## Picking one of the crystals of space group I-4m2 by its density of states near the Fermi level

Which of 10 crystals of space group I-4m2 has a density of states near the Fermi level of 0.726 states/eV per atom, within 0.030 states/eV per atom? To find out, we calculate the density of states near the Fermi level for one candidate after another with revTPSS in VASP 6.6.1.

For each candidate, the volume per atom is known from earlier work, and the table below summarises it.

| candidate | volume per atom (Å³) |
|---|---|
| GaIn2Bi2P | 31.84 |
| Ge4C | 18.23 |
| SrCuAgGe2 | 19.17 |
| AlIn2PN2 | 16.33 |
| Ge5Sn | 25.09 |
| SrCuAuGe2 | 19.18 |
| NbAl2Ni | 14.48 |
| HfCoNiSi2 | 13.04 |
| SrCuPdGe2 | 18.49 |
| SrZnCuGe2 | 18.28 |

Among crystals of space group I-4m2, a larger volume per atom has mostly gone together with a lower density of states near the Fermi level in earlier results. We use this to choose the next candidate.

For SrCuPdGe2, the first candidate, the calculation yields 0.462 states/eV per atom.

Below target. The next choice is HfCoNiSi2, with a smaller volume per atom of 13.04 Å³. Its result is 0.729 states/eV per atom.

This crystal therefore fulfils the search, which ends after two runs.